Strain along [001] under uniaxial stress as a means of setting the minimum direct gap of SiGeSn2O8 (Cmm2)

The question addressed here is what strain along [001] under uniaxial stress gives SiGeSn2O8 (Cmm2) a minimum direct gap of 1.16 eV, allowing a deviation of 0.02 eV. It is answered by calculations with PBE+D3(BJ) in CP2K. Results can be obtained at -4.5, -3, -1.5 and 0 %, but not at intermediate or further settings.

The first run, at 0 %, gives 1.00 eV. The value from the first run, taken at an end of the range, was too low. Since the search cannot go further in that direction, it proceeds to −3 %, where the value is 1.29 eV. According to a straight line through the last two values, the target should be met at roughly −1.7 %. The run at −1.5 %, the nearest setting available, gives 1.15 eV. This agrees with the target of 1.16 eV within the tolerance, and the search ends after three runs.